A wanted density for NbCl4 (C2/m) by adjusting the share of Cl replaced by Br

Sought: the share of Cl replaced by Br that brings the density of NbCl4 (C2/m) to 4.48 g/cm³, within 0.07 g/cm³. Each run uses r2SCAN+D3(BJ)-ATM in the unnamed code. Runs are restricted to 0, 37.5, 62.5, 87.5 and 100 %, and the search is confined to these settings.

The first run, at 62.5 %, gives 4.14 g/cm³.

The value is too low. One run gives no direction, so the next run is at 87.5 %, giving 4.49 g/cm³.

Since the result is within the tolerance, the search ends.

An exact 4.48 g/cm³ would lie at roughly 86.8 %, interpolating between the runs.